**Finding a crystal with a given maximum zone-centre phonon frequency without LO shift among crystals of the CsCl type**

We search 14 crystals of the CsCl type for a crystal whose maximum zone-centre phonon frequency without LO shift is 130.17 cm⁻¹ to within 9.00 cm⁻¹. Each candidate is calculated separately with PBEsol, using VASP 6.6.1.

The following table lists the candidates together with their known mean atomic mass.

```
candidate  mean atomic mass (u)
ScAl                       36.0
AgF                        63.4
TlI                       165.6
LiAu                      102.0
LaAg                      123.4
MnCo                       56.9
GdIn                      136.0
FeCo                       57.4
ZnCu                       64.5
CaHg                      120.3
LaHg                      169.8
YAu                       142.9
TlHg                      202.5
ScCd                       78.7
```

We can use a trend from earlier results for crystals of the CsCl type: those with a higher mean atomic mass mostly show a lower maximum zone-centre phonon frequency without LO shift.

The first candidate is ScAl, and its maximum zone-centre phonon frequency without LO shift comes out as 290.49 cm⁻¹. This is too high, so we move to a crystal with a higher mean atomic mass: CaHg, with 120.3 u. It gives 133.56 cm⁻¹. With this result inside the tolerance, the search stops here, after two runs.